**Finding the strain along [010] under uniaxial stress that gives Nb4CN3 (Imm2) a target density**

Using VASP with PBEsol, we search for the strain along [010] under uniaxial stress at which Nb4CN3 (Imm2) has a density of 8.196 g/cm³, to within 0.010 g/cm³. Runs can be done at 0, +1.2, +2.4 and +3.6 %, but not at any setting in between or beyond.

We start at +1.2 % and get 8.138 g/cm³. Physics helps here: stretching a crystal usually lowers its density. As the current value is too low, we move to 0 %. The result is 8.203 g/cm³. This run at 0 %, with 8.203 g/cm³, is close enough to 8.196 g/cm³, and the search ends here after two runs. For exactly 8.196 g/cm³, interpolation between the runs gives a setting of about +0.13 %.